For SnPbTeSe (P4/mmm), the strain along [110] under uniaxial stress giving a volume per atom of 29.62 Å³, to within 0.05 Å³, was sought through a series of calculations with LDA in VASP. The runs were restricted to the following settings: -2, -1, 0, +1 and +2 %.

A first calculation at 0 % yielded 29.35 Å³.

+1 % was tried next and gave 29.62 Å³. It had been chosen because the value was too low and because stretching a crystal usually gives it more volume. The target of 29.62 Å³ was thereby met within the tolerance, and the search ended after two runs.